Which biaxial strain in the (010) plane gives Ag5SbS4 (Cmc2_1) an in-plane stress of -0.50 GPa, within 0.08 GPa, is determined here by calculations with PBEsol in VASP. Runs could be performed at -2, -1, +1 and +2 % and at no other settings.

Starting at +1 %, the value obtained is 0.53 GPa. Here the value was too high, and more stretching needs more tensile stress. The next setting chosen on that basis was -1 %, giving -0.17 GPa.

By a linear estimate from the last two runs, the target lies at about -1.9 %. At -2 %, the nearest setting available, the value is -0.53 GPa. That result is within the tolerance, and no further runs were needed.